One at a time, 13 crystals that contain fluorine are calculated with r2SCAN in the unnamed code until one reaches a density of 3.74 g/cm³, within 0.10 g/cm³. The mean atomic mass is already known for every candidate:

| candidate | structure | mean atomic mass (u) |
|---|---|---|
| BaAlBO3F2 | P-62c | 32.6 |
| YScF6 | C2 | 31.0 |
| Li2TiF6 | P4_2/mnm | 19.5 |
| RbBiF6 | R-3 | 51.1 |
| La2HSeSF | P-6m2 | 68.1 |
| KFeF3 | cubic perovskite | 30.4 |
| Cs2NaInF6 | Fm-3m | 51.8 |
| RbF | rock salt | 52.2 |
| BaAgSeF | P4/nmm | 85.8 |
| BaAlGeF | P4/nmm | 64.0 |
| MgF2 | P4_2/mnm | 20.8 |
| CoSnF6 | Fm-3m | 36.5 |
| ZrCuF6 | Fm-3m | 33.6 |

In earlier results for crystals that contain fluorine, those with a higher mean atomic mass mostly have a higher density. The choice of candidate follows this trend.

For RbF, the first candidate, the density comes out as 3.88 g/cm³.

The value exceeds the target, which points to a lower mean atomic mass. RbBiF6, with 51.1 u, gives 5.07 g/cm³.

The value of RbBiF6 went the wrong way, so the mean atomic mass does not settle the result on its own. The search continues. A lower mean atomic mass should lower the result, so KFeF3 (30.4 u) follows and gives 3.67 g/cm³.

This crystal is the one sought, and the search ends.